**Crystals of space group R-3m that contain nitrogen screened for bulk modulus**

The question is which of 12 crystals of space group R-3m that contain nitrogen has a bulk modulus of 183 GPa, within 6 GPa. I calculated the bulk modulus for one candidate at a time, with PBEsol in the unnamed code.

Earlier calculations give the formation energy of each candidate. Here they are:

| candidate | formation energy (eV/atom) |
|---|---|
| Mg2InN | -0.500 |
| Sc3InN4 | -1.484 |
| Nb2AlN | -0.701 |
| YHfN2 | -1.928 |
| LuZrN2 | -1.965 |
| ScHfN2 | -2.056 |
| Ca3LiMgB3N6 | -1.114 |
| Sc3GaN4 | -1.574 |
| YScIn2N4 | -0.862 |
| Al2PN | -0.512 |
| ZrSi5N8 | -0.980 |
| Sc3AlN4 | -1.841 |

I went by a trend seen in earlier results for crystals of space group R-3m that contain nitrogen. Those with a higher formation energy mostly have a lower bulk modulus.

ZrSi5N8 came first. Its bulk modulus is 260 GPa. That is too high. So the next candidate has a higher formation energy: Mg2InN, at -0.500 eV/atom. It gives 65 GPa. The last two results, on a straight line, reach the target at a formation energy near -0.790 eV/atom. Among the candidates left, YScIn2N4 is nearest with -0.862 eV/atom. It comes out at 183 GPa. That matches the target of 183 GPa. The search ends with this crystal, after three runs.